**Tuning the effective electron mass of BaZr2PbO6 (Amm2) by biaxial strain in the (100) plane**

This search looks for the biaxial strain in the (100) plane that brings the effective electron mass of BaZr2PbO6 (Amm2) to 0.832 mₑ. A deviation of up to 0.005 mₑ is accepted. All runs use GLLB-SC in GPAW. The crystal structures were relaxed beforehand with PBEsol. Calculations could be carried out at -3, -2, -1 and 0 % and at no other settings.

We begin at 0 %. The result is 0.857 mₑ. Since the first setting lies at one end of the range, a result that is too high leaves only one side open. The search moves to -2 %. This run gives 0.802 mₑ. A linear estimate from the last two points puts the target near -0.9 %. We run at -1 %, the closest setting available. The result is 0.831 mₑ. This value meets the target of 0.832 mₑ within the tolerance. The search is complete.